To find the biaxial strain in the (001) plane at which NbAg (P4/mmm) has a volume per atom of 16.60 Å³ (within 0.04 Å³), I ran a series of PBEsol calculations with Quantum ESPRESSO 7.5. Keep in mind that the available settings are limited to -3, -1.5, 0, +1.5 and +3 %.

Starting at 0 %, the calculation yields 16.81 Å³.

At this point the result is too high. We know that stretching a crystal usually gives it more volume, so the search moves to -3 %, and that run gives 16.32 Å³.

A linear estimate from the last two results points to roughly -1.3 %. Running at -1.5 %, the nearest setting to that, gives 16.57 Å³.

This is close enough to the target of 16.60 Å³, and the search ends after three runs.

For reference, here are all the runs described above, in the order I made them:

```
strain (%)  volume per atom (Å³)
0                          16.81
-3                         16.32
-1.5                       16.57
```